**Volume per atom of Si10GeSn5 (P2) as a function of biaxial strain in the (100) plane**

The target is a volume per atom of 24.98 Å³ for Si10GeSn5 (P2), to within 0.04 Å³. The setting varied is biaxial strain in the (100) plane, and each run uses PET-MAD-S 1.6 in UPET 0.3.1. Calculations are available only at the following settings: -1, 0, +1 and +2 %.

The search begins at 0 %, with a result of 24.49 Å³. Given that stretching a crystal usually gives it more volume, and that the present result is too low, the search continues with +2 %. The value there is 25.00 Å³. The search is complete after two runs, since the result lies within the tolerance. By interpolation, the setting for exactly 24.98 Å³ is about +1.92 %.